Screening crystals of space group P2/m that contain oxygen by Young's modulus

Using MACE-MPA-0 in MACE 0.3.16, we search 10 crystals of space group P2/m that contain oxygen for one with a Young's modulus of 128.9 GPa, allowing a deviation of 7.0 GPa. Candidates are calculated one at a time. From earlier calculations, the candidates have the following values of volume per atom.

```
candidate	volume per atom (Å³)
Hf3GeO8	11.991
BaSrSb4O12	15.735
Li4CoCuO4	9.741
SiGeSn2O8	10.670
BaSrBi4O12	17.713
BaSrAs4O12	13.558
IrMo3O8	11.908
Y4PClO4	17.114
InCu2BiO4	15.742
AlInCu2O4	12.272
```

In earlier results for crystals of space group P2/m that contain oxygen, the volume per atom and the Young's modulus mostly move in opposite directions, so a larger volume per atom points to a lower Young's modulus. This guides the choice.

First, we calculate BaSrBi4O12. The result is 68.5 GPa.

That is too low. Moving to a smaller volume per atom, we take BaSrSb4O12, whose volume per atom is 15.735 Å³. Its result is 113.4 GPa.

The value lies below the target. We therefore choose a crystal with a smaller volume per atom, namely AlInCu2O4 (12.272 Å³), which gives 139.2 GPa.

Drawing a straight line through the previous two points, the target should be near a volume per atom of 13.655 Å³. The nearest remaining candidate is BaSrAs4O12, at 13.558 Å³, which gives 134.0 GPa.

That is close enough to 128.9 GPa, and the search among the crystals is complete.